# The bulk modulus of crystals of space group P-3m1 and the search for a match

Calculations with PBE, run in CP2K, are used here to find which of 15 crystals of space group P-3m1 has a bulk modulus of 77 GPa, within a tolerance of 4 GPa, testing one candidate at a time. The starting point is the mean nearest-neighbour distance of each candidate, which earlier calculations have already supplied:

| candidate | mean nearest-neighbour distance (Å) |
|---|---|
| MnCdS2 | 2.6618 |
| PdPtSe2 | 2.6564 |
| Lu2O3 | 2.2365 |
| KTlI2 | 3.5885 |
| ScGaAu2Se4 | 2.4985 |
| Ca2PbH6 | 2.3710 |
| ScInCu2O4 | 1.9379 |
| Cd2PbSe3 | 2.9200 |
| InAuSn2 | 2.9354 |
| AlGaCu2Se4 | 2.3724 |
| GaInCu2O4 | 1.9390 |
| AlIn2N3 | 2.2292 |
| ScGaAu2O4 | 2.0784 |
| BaCd2As2 | 2.9074 |
| SrAl2Ga2 | 2.7443 |

For crystals of space group P-3m1, earlier results suggest a useful rule: where the mean nearest-neighbour distance is larger, the bulk modulus is mostly lower. This helps decide which candidate to try. We start with ScGaAu2O4. Its bulk modulus is 139 GPa. Too high, so we move to a larger mean nearest-neighbour distance. The choice is MnCdS2, whose mean nearest-neighbour distance is 2.6618 Å, and its result is 76 GPa. The target of 77 GPa has now been reached closely enough, and this crystal ends the search after two runs.